A search of crystals of three elements for a given formation energy

The search covers 12 crystals of three elements for a formation energy of −1.4770 eV/atom ± 0.0500 eV/atom. Each candidate is calculated separately with MACE-MPA-0 in MACE.

The candidates and their mean nearest-neighbour distances, from earlier calculations:

<table>
<tr><th>candidate</th><th>mean nearest-neighbour distance (Å)</th></tr>
<tr><td>Ge3PbO8 (Cmmm)</td><td>1.94</td></tr>
<tr><td>MgPb3S4 (Pm-3m)</td><td>2.94</td></tr>
<tr><td>AlNi2As (Pmn2_1)</td><td>2.37</td></tr>
<tr><td>Mg2Cu3O5 (Imm2)</td><td>1.96</td></tr>
<tr><td>HfNbO4 (Pmmn)</td><td>2.05</td></tr>
<tr><td>AlGa2N3 (P6_3mc)</td><td>1.93</td></tr>
<tr><td>NbAlFe2 (Heusler)</td><td>2.57</td></tr>
<tr><td>Al4GaAs5 (Imm2)</td><td>2.48</td></tr>
<tr><td>CuRh2O4 (spinel)</td><td>2.04</td></tr>
<tr><td>In2Au3Pd3 (R-3m)</td><td>2.79</td></tr>
<tr><td>GaAuS2 (C2/m)</td><td>2.45</td></tr>
<tr><td>MnW2Si (Heusler)</td><td>2.61</td></tr>
</table>

Earlier results for crystals of three elements mostly pair a larger mean nearest-neighbour distance with a higher formation energy. The next candidate is chosen on that basis.

Candidate one, MgPb3S4, yields −0.6422 eV/atom. MnW2Si follows, chosen for its smaller mean nearest-neighbour distance of 2.61 Å. Result: 0.0915 eV/atom. The rule of thumb fails for MnW2Si: its result is further from the target. Factors besides mean nearest-neighbour distance play a part. Ge3PbO8 follows, chosen for its smaller mean nearest-neighbour distance of 1.94 Å. Result: −1.5112 eV/atom. That meets the target within the tolerance. This crystal is the one sought, and the search ends here.